This search goes through 12 crystals that contain zirconium to find one with a bulk modulus of 254 GPa, within 4 GPa. The bulk modulus is calculated for one candidate at a time, using rigid-ion Morse in LAMMPS 22 Jul 2025.

We start from the volume per atom of the candidates, which earlier calculations have already provided.

| candidate | structure | volume per atom (Å³) |
|---|---|---|
| Ba2SrZr3O9 | P-3m1 | 14.645 |
| Zr2GeSnO8 | P2/m | 11.716 |
| Ba2ZrSnO6 | P4/mmm | 14.428 |
| Zr3SnO8 | R-3 | 11.520 |
| Ba4SrZr5O15 | Cmmm | 14.697 |
| ZrGeO4 | Pmmm | 11.248 |
| BaSr2Zr2SnO9 | Cmmm | 14.239 |
| BaSr2Zr3O9 | P4/mmm | 14.513 |
| Zr3GeO8 | Pmmm | 12.031 |
| Sr2ZrSnO6 | C2/m | 13.744 |
| ZrMnO3 | R3c | 12.358 |
| SrCaZr2O6 | Imm2 | 13.631 |

To choose among the candidates, we lean on earlier results for crystals that contain zirconium. In those, a larger volume per atom mostly came with a lower bulk modulus.

The first candidate, BaSr2Zr2SnO9, gives 171 GPa.

That is too low, so we pick a crystal with a smaller volume per atom next: Zr2GeSnO8, whose volume per atom is 11.716 Å³. It gives 254 GPa.

This crystal meets the target of 254 GPa within the tolerance, and the search ends.